WTe2 (single layer): share of Te replaced by Se required for a specified lattice parameter a

This search looks for the share of Te replaced by Se that brings the lattice parameter a of WTe2 (single layer) to 3.2829 Å, to within 0.0100 Å, using Stillinger-Weber calculations in LAMMPS 22 Jul 2025. Runs are available only at the following settings: 0, 37.5, 62.5, 87.5 and 100 %.

A first calculation at 0 % gives 3.5739 Å.

With the first run at an end of the range and its value too high, only one direction is left to explore. The workflow continues with 62.5 %: 3.3849 Å.

The last two runs define a straight line that meets the target at about 96 %. The nearest possible setting, 100 %, yields 3.2884 Å.

The result matches the target 3.2829 Å within the tolerance, so no further runs are needed.

The complete sequence of runs, as performed, is given in the table that follows.

\begin{tabular}{lr}
\hline
share replaced (\%) & a (Å) \\
\hline
0 & 3.5739 \\
62.5 & 3.3849 \\
100 & 3.2884 \\
\hline
\end{tabular}